Finding a crystal with a chosen mean nearest-neighbour distance among crystals that contain tantalum

Using AM05 in SIESTA, we calculate the mean nearest-neighbour distance of 12 crystals that contain tantalum, one at a time, until we find one at 1.91 Å within 0.03 Å. For every candidate, the mean atomic mass is known in advance and listed below.

| candidate | mean atomic mass (u) |
|---|---|
| TaNbO5 (Immm) | 51 |
| Ta3NbN4 (C2) | 86 |
| TaGe (zinc blende) | 127 |
| SrLi2Ta2O7 (I4/mmm) | 48 |
| TaNbN2 (Pc) | 75 |
| TiTa2Co9 (Cmmm) | 78 |
| TiTa3Zn2Si2 (Fmm2) | 97 |
| Ba3SrTa2O9 (P-3m1) | 67 |
| TaVN (P3m1) | 82 |
| TaMoN2 (P-3m1) | 76 |
| TiTa2Al (P4/mmm) | 109 |
| Ta2Nb3N5 (C2/m) | 71 |

Earlier results show that, for crystals that contain tantalum, the mean nearest-neighbour distance is mostly larger where the mean atomic mass is higher. This is the rule we use to pick candidates.

We begin with TaMoN2, which gives 2.19 Å. The result is above the target. We therefore move to a lower mean atomic mass and try TaNbO5 (51 u), which gives 1.93 Å. This is the crystal that meets the target, found after two runs.